### Finding the pressure at which Si3P4 (P6_3/m) has the desired volume per atom

Calculations with optB88-vdW, run in SIESTA 5.4.2, are used to find the pressure that gives Si3P4 (P6_3/m) a volume per atom of 22.1 Å³ within 0.1 Å³. The available settings are limited to 0, 1, 2, 3 and 4 GPa, and no runs can be made at other values.

At 0 GPa, the first calculation yields 22.4 Å³. It is known that pressure lowers the volume per atom. With the current value too high, this points to 2 GPa as the next setting, which gives 21.8 Å³. A straight line through the last two runs reaches the target at about 1.0 GPa. The nearest setting available is 1 GPa, which gives 22.1 Å³. This agrees with the target of 22.1 Å³ within the tolerance. The search stops.